### Uniaxial stress of HfC (rock salt) as a function of strain along [001] under uniaxial stress

The target is a uniaxial stress of -5.26 GPa ± 0.90 GPa for HfC (rock salt). The required strain along [001] under uniaxial stress is found from PET-MAD-S 1.6 runs in UPET. The accessible settings are restricted to -2, -1, +1 and +2 %.

A first calculation at +2 % yields 8.53 GPa. The result so far is too high. Given that more stretching needs more tensile stress, -1 % is run next and yields -4.83 GPa. This is within tolerance, and the search ends.